# Screening crystals that contain cobalt by net spin moment per atom

The task is to find which of 11 crystals that contain cobalt has a net spin moment per atom of 0.36 μB, to within 0.04 μB. We work through the candidates one by one. The calculations use PBE in SIESTA 5.4.2. Before these calculations, the structures had been relaxed with a different method, PBEsol.

For each candidate, the density of states near the Fermi level is already known from earlier calculations. The table shows these values.

```
candidate  structure  DOS within 0.2 eV of the Fermi level (states/eV per atom)
CoPd              Pm                                                       1.01
CoCu3           Cmcm                                                       0.75
CoNi2Cu        P-6m2                                                       1.13
Al2Co          P-3m1                                                       0.58
Al2CoAg       P4/mmm                                                       0.31
LaCoAgSi2      I-4m2                                                       0.72
CoHgPb2O4     P4/mmm                                                       0.51
CoNiSb2O6       P4mm                                                       0.46
Co2Pd       P6_3/mmc                                                       1.16
Co3IrRu         I4mm                                                       1.24
CoCu3           C2/c                                                       0.73
```

For crystals that contain cobalt, earlier results show that the density of states near the Fermi level and the net spin moment per atom mostly rise together. So a higher density of states near the Fermi level points to a larger net spin moment per atom. I chose candidates with this in mind.

Our first candidate is CoPd, with a calculated net spin moment per atom of 1.07 μB. The value is too high, so the next crystal needs a lower density of states near the Fermi level. We try CoHgPb2O4 (0.51 states/eV per atom) and get 0.23 μB. Fitting a straight line to the last two results, we expect the target at a density of states near the Fermi level of about 0.59 states/eV per atom. The best match left is Al2Co, with 0.58 states/eV per atom. This gives 0.15 μB. For Al2Co, the result went the wrong way. The rule of thumb does not hold here. The density of states near the Fermi level alone does not decide the result. The search goes on. Since the result is too low, we look for a higher density of states near the Fermi level. CoCu3 (C2/c) has 0.73 states/eV per atom. Its result is 0.38 μB. This is within the tolerance. So this crystal is the one, found after four runs.